This report tracks a search among 10 sheets that contain bromine for an ionisation energy of 6.21 eV within 0.07 eV, using PBEsol in SIESTA 5.4.2, one candidate per run. Known band gap of the candidates, from earlier calculations:

```
candidate	band gap (eV)
TiBrN	0.505
Mg4I3Br5	4.008
CrCoS2Br2	0.000
MgBr2	5.107
SnPbI2Br2	2.071
GeBrN	1.512
ZrBrN	1.686
HfBrN	1.986
NbS2Br2	1.469
Mg2Br3Cl	5.174
```

Among sheets that contain bromine, a larger band gap has mostly gone with a higher ionisation energy in earlier results, and the choice follows this.

1. Starting with MgBr2, we obtain an ionisation energy of 7.33 eV.
2. The result is above the target, so the next candidate has a smaller band gap. HfBrN, at 1.986 eV, gives 6.07 eV.
3. A straight line through the last two results puts the target at a band gap of about 2.333 eV. Of the remaining candidates, SnPbI2Br2 comes nearest (2.071 eV) and gives 6.21 eV.

The target of 6.21 eV is met, and the search ends with this crystal.